Which biaxial strain in the (010) plane gives Cd3TeSe2 (Cmc2_1) the wanted mean nearest-neighbour distance

The mean nearest-neighbour distance of Cd3TeSe2 (Cmc2_1) is to be brought to 2.654 Å (tolerance 0.002 Å) by varying the biaxial strain in the (010) plane. Each run uses bond-order in LAMMPS. The calculations can be done at -2, -1, 0, +1 and +2 % and at no other settings.

At 0 % the first run gives 2.644 Å. So far the value is too low. The next run uses +2 %, chosen because stretching a crystal usually moves its atoms apart. It gives 2.661 Å. A straight line through the last two runs reaches the target at about +1.2 %. Nearest available setting +1 %: 2.654 Å. That meets the target 2.654 Å within tolerance. Search stopped after three runs.